At which strain along [001] under uniaxial stress does Ti2SiGe (Pmmm) attain a volume per atom of 14.74 Å³ within 0.01 Å³? I address this question with PBEsol in GPAW. Only the settings -3, -2, -1 and 0 % could be computed, so the answer has to be chosen from among them.

A first calculation at 0 % results in 14.90 Å³. At this point my result was too high. It is known that stretching a crystal usually gives it more volume, so the next setting I chose was -1 %, and it yielded 14.84 Å³. A straight line through the last two runs reaches the target at about -2.7 %. The nearest available setting is -3 %, which gives 14.73 Å³. This matches the target of 14.74 Å³ within the tolerance, so I stopped the search after three runs.

All calculations described above appear in the following table, in the order they were made.

| strain (%) | volume per atom (Å³) |
|---|---|
| 0 | 14.90 |
| -1 | 14.84 |
| -3 | 14.73 |